The question is at which strain along [0001] under uniaxial stress the minimum direct gap of ZnS (wurtzite) reaches 2.19 eV, within 0.01 eV. Calculations with PBEsol in Quantum ESPRESSO 7.5 answer it. Runs are available only at the following settings: -0.5, 0, +0.5 and +1 %.

Starting at 0 % gives a value of 2.16 eV.

This is too low. One run does not show which way to go. A second run at +1 % gives 2.10 eV.

A straight line through the last two runs reaches the target at about -0.50 %. The nearest available setting is -0.5 %. It gives 2.19 eV.

This is close enough to the target. No further runs are needed.